From 12 crystals with the fcc structure, a crystal with a product of resistivity and mean free path of 5.675 ×10⁻¹⁶ Ω m², within 0.700 ×10⁻¹⁶ Ω m², is to be found. Candidates are calculated singly with PBEsol in the unnamed plane-wave code.

Values of volume per atom already calculated for the candidates are collected in the following table.

```json
[
  {"candidate": "Na", "volume per atom (Å³)": 36.3},
  {"candidate": "Pd", "volume per atom (Å³)": 14.5},
  {"candidate": "Au", "volume per atom (Å³)": 17.0},
  {"candidate": "Re", "volume per atom (Å³)": 14.6},
  {"candidate": "Sn", "volume per atom (Å³)": 26.6},
  {"candidate": "Pt", "volume per atom (Å³)": 15.0},
  {"candidate": "K", "volume per atom (Å³)": 71.1},
  {"candidate": "Rb", "volume per atom (Å³)": 86.7},
  {"candidate": "Ti", "volume per atom (Å³)": 16.7},
  {"candidate": "Tc", "volume per atom (Å³)": 14.1},
  {"candidate": "Li", "volume per atom (Å³)": 20.2},
  {"candidate": "Lu", "volume per atom (Å³)": 27.1}
]
```

The choice is guided by a trend seen in earlier results for crystals with the fcc structure: the volume per atom and the product of resistivity and mean free path mostly rise together.

The first candidate is Pt, with a product of resistivity and mean free path of 3.458 ×10⁻¹⁶ Ω m². Too low. A larger volume per atom is chosen next, that of Li (20.2 Å³), which yields 9.364 ×10⁻¹⁶ Ω m². A linear estimate from the last two results places the target near a volume per atom of 17.0 Å³. The closest remaining candidate, Au at 17.0 Å³, yields 8.359 ×10⁻¹⁶ Ω m². Too high. A smaller volume per atom is chosen next, that of Ti (16.7 Å³), which yields 5.266 ×10⁻¹⁶ Ω m². With four runs made in total, this crystal is identified as the one sought.